Calculations with PBEsol in FLEUR were run on 10 crystals of space group P6_3mc, one at a time, to find one whose band gap reached 1.3 eV within 0.1 eV. Structures used here came from an earlier relaxation with r2SCAN.

Before the runs, the mean atomic mass of all candidates was available, as follows.

| candidate | mean atomic mass (u) |
|---|---|
| RuWCN | 77.73 |
| Si2PbC3 | 49.90 |
| KSnP | 62.93 |
| YInCO | 57.93 |
| YAlCO | 35.97 |
| Cd2SeS | 83.96 |
| ZnS | 48.72 |
| NaSnN | 51.90 |
| Si2GeC3 | 27.47 |
| RuMoCN | 55.76 |

Guide for the choice: in earlier results for crystals of space group P6_3mc, those with a higher mean atomic mass mostly had a smaller band gap. The search began with KSnP. Result: 0.8 eV. Too low, so a crystal with a lower mean atomic mass was taken next: Si2PbC3 (mean atomic mass 49.90 u). It gave 0.5 eV. The result for Si2PbC3 moved away from the target, against the rule of thumb, so the mean atomic mass was not all that counted. The search went on. Result too low. Moved to a lower mean atomic mass with YAlCO (35.97 u): 1.3 eV. The value fell within the tolerance, so the search ended with this crystal.